I look for a density of 6.076 g/cm³, within 0.200 g/cm³, among 13 crystals that contain oxygen. Each candidate is calculated separately with PET-OMat-S in UPET. The table gives the known mean atomic mass of every candidate.

| candidate | structure | mean atomic mass (u) |
|---|---|---|
| HfTi2RuO8 | P2 | 41.94 |
| GaPb2BiO6 | P4/mmm | 78.91 |
| Sr2HfTiO6 | Pmm2 | 49.76 |
| CoPO4 | P3_121 | 25.65 |
| MnZn3Cd2O6 | P3m1 | 47.66 |
| CdTiO3 | Pna2_1 | 41.65 |
| W2Pb6Br3ClO10 | Amm2 | 93.00 |
| TlMo2BiO6 | Pmm2 | 70.13 |
| HfVO4 | R-3m | 48.90 |
| RuBiO3 | R3m | 71.61 |
| Ga2CuAuO4 | P-6m2 | 57.99 |
| Sr2HfRuO6 | I4/m | 55.08 |
| La3Al3N2O6 | Cm | 44.41 |

Earlier results for crystals that contain oxygen show that those with a higher mean atomic mass mostly have a higher density. I use this to choose candidates.

1. First candidate: RuBiO3. Result: 8.862 g/cm³.
2. The result is above the target, so the next pick has a lower mean atomic mass. That is La3Al3N2O6, with 44.41 u, and it gives 4.804 g/cm³.
3. The last two results, joined by a straight line, point to a mean atomic mass of about 52.94 u. I pick Sr2HfRuO6, at 55.08 u, and get 6.957 g/cm³.
4. A linear estimate gives a mean atomic mass of about 50.71 u. Among the remaining candidates, Sr2HfTiO6 is closest with 49.76 u. It gives 6.173 g/cm³.

This crystal fits, which ends the search.